The question is which pressure brings the density of SrTe (rock salt) to 5.08 g/cm³, within 0.02 g/cm³. It is answered with PBEsol in VASP. Values are available at 0, 1, 2 and 4 GPa. Other settings have no entries.

The first run, at 0 GPa, gives 4.94 g/cm³. The last value was too low. It is known that pressure raises the density. The next run therefore uses 2 GPa, and the result is 5.20 g/cm³. Drawing a straight line through the last two results puts the target near 1.1 GPa. The closest setting we can use is 1 GPa. The result is 5.07 g/cm³. The result is within the tolerance, so no further run is needed.